**Sc3GaO6 (R3): finding the pressure that gives the wanted density**

This page records a search for the pressure that brings the density of Sc3GaO6 (R3) to 4.2 g/cm³ (tolerance 0.1 g/cm³), using PBEsol in the unnamed code. I have 0, 5, 10 and 20 GPa to choose from when setting up runs, and nothing in between.

Starting at 20 GPa, I get 4.7 g/cm³. The result so far is too high. Since pressure raises the density, I moved to 10 GPa, which gives 4.5 g/cm³. From a linear estimate over the last two runs, the target should be near −5.0 GPa. The nearest setting I can use is 0 GPa: 4.2 g/cm³. That is close enough to 4.2 g/cm³, so I ended the search here.

The table below lists every run from this page in the order they were done.

```json
[
  {"pressure (GPa)": 20, "density (g/cm³)": 4.7},
  {"pressure (GPa)": 10, "density (g/cm³)": 4.5},
  {"pressure (GPa)": 0, "density (g/cm³)": 4.2}
]
```